Using r2SCAN in GPAW 26.7.0, I look for the pressure at which the lattice parameter c of Ge4Te3Se (C2/m) equals 7.0205 Å, within 0.0100 Å. Keep in mind that the calculations cover just 0, 2, 4 and 8 GPa. Values in between were not computed.

My first run, at 0 GPa, gives 7.1819 Å. The current result is too high. I use the fact that pressure usually shortens the lattice parameters to choose the side, and run 2 GPa. The result is 7.1041 Å. Drawing a straight line through the last two results, I expect the target near 4.1 GPa. I run the closest available setting, 4 GPa, and get 7.0177 Å. That is close enough to 7.0205 Å, and the search ends.

The table below lists all the runs I have just described, in the order in which I made them.

```
pressure (GPa)   c (Å)
0               7.1819
2               7.1041
4               7.0177
```